I wanted to find the strain along [0001] under uniaxial stress at which ScGaO3 (P6_3/mmc) had a minimum direct gap of 3.53 eV, to within 0.01 eV, and ran r2SCAN calculations in VASP 6.6.1 to find it. The crystal structures had been relaxed with PBEsol before these calculations. I was limited to runs at -2, -1, 0, +1 and +2 %, so no intermediate settings were tried.

The first run, at 0 %, gave 3.66 eV. Too high, and one point was not enough to know the direction. A second run at -2 % gave 3.79 eV. A linear estimate from the previous two points gave about +2.0 %. I ran the nearest available setting, +2 %, which gave 3.53 eV. That was within the tolerance of the target, so the search stopped there.